The target is a mean nearest-neighbour distance of 2.4407 Å for Mn3Ir (P6_3/mmc), within 0.0003 Å. The setting to vary is the strain along [1-100] under uniaxial stress. Each run uses SevenNet-0 in SevenNet 0.13.0. The available settings are 0, +1.5, +3 and +4.5 %. No others can be used.

The first run is at 0 %. It gives 2.4664 Å. An extreme setting was tried first. The value there is too high. Only one direction is left open. Setting +1.5 % is run next. It yields 2.4491 Å.

The last step went the right way but not far enough. So the next run is at +4.5 %, further on. It gives 2.4409 Å. This matches the target of 2.4407 Å within the tolerance. The search ends after three runs.